For Al2SbP (P4/mmm), the pressure is to be found at which the volume per atom comes to 18.35 Å³, with a tolerance of 0.06 Å³. The runs are done with PET-OMAD-S in UPET. Runs can be performed at the following settings only: 0, 1.5, 3 and 6 GPa.

The search is started at 0 GPa, where 19.62 Å³ results. Because pressure lowers the volume per atom, a value that is too high indicates on which side the next setting should lie. The setting 1.5 GPa was taken and yielded 19.31 Å³.

A straight line through the last two runs reaches the target at about 6.1 GPa. The nearest available setting, 6 GPa, gives 18.37 Å³. The result lies close enough to the target, and no further runs are needed. In total, three runs were made.